We look for a crystal with a volume per atom of 12.0 Å³, allowing 0.9 Å³. There are 14 candidates, all crystals with the zinc-blende structure. The calculations use PBEsol+SOC in VASP, one candidate at a time.

For every candidate, the mean atomic mass is already available:

| candidate | mean atomic mass (u) |
|---|---|
| GaN | 41.87 |
| InP | 72.90 |
| BAs | 42.87 |
| MgSe | 51.64 |
| AlAs | 50.95 |
| CdS | 72.23 |
| InAs | 94.87 |
| CdSe | 95.69 |
| AgI | 117.39 |
| CdTe | 120.00 |
| HgTe | 164.09 |
| CoO | 37.47 |
| GaP | 50.35 |
| GaSb | 95.74 |

Earlier results for crystals with the zinc-blende structure show that a higher mean atomic mass mostly goes with a larger volume per atom. We use this to choose.

First candidate: InP. Result: 25.4 Å³.

That is too high. So a crystal with a lower mean atomic mass is next: CoO, with 37.47 u. It gives 10.3 Å³.

A linear estimate from the last two results gives a mean atomic mass of about 41.46 u. The closest remaining candidate is GaN (41.87 u). Its result is 11.4 Å³.

GaN gives 11.4 Å³, within the tolerance. Done after three runs.